Sought is the biaxial strain in its plane that brings the minimum direct gap of BSb (single layer) to 0.38 eV, to within 0.01 eV, as calculated with PBE in Quantum ESPRESSO. Results can be obtained for 0, +1.2, +2.4 and +3.6 %, and for no other settings.

To begin, 0 % is tried, giving 0.32 eV. Result of the first run: too low, at an extreme setting. That leaves the settings on one side only. Next: +2.4 %, which gives 0.38 eV. Since this lies within the tolerance of the target value, no further runs are needed.